This search looks for the biaxial strain in the (100) plane that brings the volume per atom of SiGe (Pmma) to 22.159 Å³, to within 0.080 Å³, using PW91 in VASP. Runs are available at -2.4, -1.2, 0, +1.2 and +2.4 % and at no other settings.

Starting at +2.4 %, the calculation returns 22.972 Å³. It is known that stretching a crystal usually gives it more volume. Since the value found so far is too high, the search shifts accordingly to 0 %, where the result is 22.109 Å³.

This is within the tolerance of the target value, so no further runs are needed. To reach exactly 22.159 Å³, interpolation between the runs points to about +0.14 %.